# Pressure as a control parameter for the density of PbSe (rock salt)

For PbSe (rock salt), the pressure required to bring the density to 8.9 g/cm³, within 0.1 g/cm³, was established by a series of PBEsol calculations with CP2K. Only the settings 0, 2, 4 and 6 GPa could be sampled in the calculations.

A value of 8.6 g/cm³ resulted from the initial run at 4 GPa. The value obtained so far was too low. Since pressure raises the density, the search moved to 6 GPa, which gave 8.9 g/cm³. Agreement within the tolerance was thereby reached after two runs, and the search was ended.